At which biaxial strain in the (0001) plane does the band gap of CdCl2 (R-3m) come to 3.709 eV? We accept results within 0.010 eV. The calculations use revPBE+D3(BJ) in VASP 6.6.1. The relaxation of the structures was done beforehand, with PBE+D3(BJ). The runs are limited to -1.2, 0, +1.2 and +2.4 %.

We begin with a run at +1.2 %. It gives 3.533 eV.
The result is too low. One run is not enough to show the direction. So we also run at +2.4 %, which gives 3.433 eV.
From the last two runs, a straight line puts the target near -0.9 %. We use -1.2 %, which is nearest. This gives 3.708 eV.
So the target of 3.709 eV is met within the tolerance. It took three runs.